# Finding the biaxial strain in the (001) plane that gives AlGa5As6 (Cm) a chosen in-plane stress

This section determines the biaxial strain in the (001) plane that brings the in-plane stress of AlGa5As6 (Cm) to -1.24 GPa within 0.10 GPa. The calculations use PBE in GPAW. The calculations cover only the settings -1, -0.5, +0.5 and +1 %.

A first calculation at +1 % returns 1.19 GPa.
The value so far is too high. Since more stretching needs more tensile stress, the next run moves to -0.5 %, which gives -0.63 GPa.
Drawing a straight line through the last two results, we expect the target at about -1.00 %. The nearest setting we can use is -1 %, which yields -1.27 GPa.
The result is close enough to the target of -1.24 GPa, so no further run is needed.